## Exercise: the biaxial strain in its plane that gives CrPSe4 (single layer) a chosen ionisation energy

At what biaxial strain in its plane is the ionisation energy of CrPSe4 (single layer) equal to 5.256 eV, within 0.020 eV? We answer with PBEsol runs in Quantum ESPRESSO 7.5. Runs are possible only at -2.4, -1.2, 0, +1.2 and +2.4 %.

Start at 0 %: the result is 5.173 eV. One run below the target fixes no direction, so a second is made at +1.2 %, giving 5.253 eV. Close enough to 5.256 eV, within the tolerance. Done.